Among 11 films that contain germanium, one with a surface energy of 0.659 J/m², within 0.060 J/m², is wanted. The calculations are done with LDA in CP2K, candidate by candidate.

Earlier calculations give the mean nearest-neighbour distance for every candidate, as shown in the following table.

| candidate | crystal structure | film | mean nearest-neighbour distance (Å) |
|---|---|---|---|
| NiGe(11-20) | R-3m | 8.4 Å | 2.35 |
| CdGeAs2(110) | I-42d | 8.4 Å | 2.44 |
| Ti2SiGe3(100) | C2 | 4.3 Å | 2.52 |
| Sc2GeTe4(100) | I-4m2 | 8.7 Å | 2.76 |
| Ge2TeS(010) | Cm | 10.0 Å | 2.49 |
| ZrTiSi3Ge(100) | C2 | 6.5 Å | 2.52 |
| GeO2(001) | rutile | 4.3 Å | 1.76 |
| ZnCo2Ge(110) | Heusler | 8.0 Å | 2.38 |
| SiGePbC(11-20) | P3m1 | 3.8 Å | 1.98 |
| HgGeSb2(11-20) | R3m | 9.0 Å | 2.63 |
| GeSb2Te2Se2(10-11) | R-3m | 7.1 Å | 2.65 |

We can narrow the search with a trend seen in earlier results for films that contain germanium: those with a larger mean nearest-neighbour distance mostly have a lower surface energy. The search starts with SiGePbC(11-20), which gives 0.897 J/m². The value lies above the target. We therefore choose a crystal with a larger mean nearest-neighbour distance, namely NiGe(11-20) (2.35 Å), which gives 1.022 J/m². With NiGe(11-20), the value moved away from the target. The rule of thumb does not hold here, which means the mean nearest-neighbour distance is not all that counts. We continue. Since the result is above the target, we look for a larger mean nearest-neighbour distance. Ge2TeS(010), at 2.49 Å, gives 0.470 J/m². The linear estimate from the last two results is a mean nearest-neighbour distance of about 2.44 Å. The closest remaining candidate is CdGeAs2(110), with 2.44 Å, and it yields 0.675 J/m². The search ends here, as this crystal matches what we were looking for.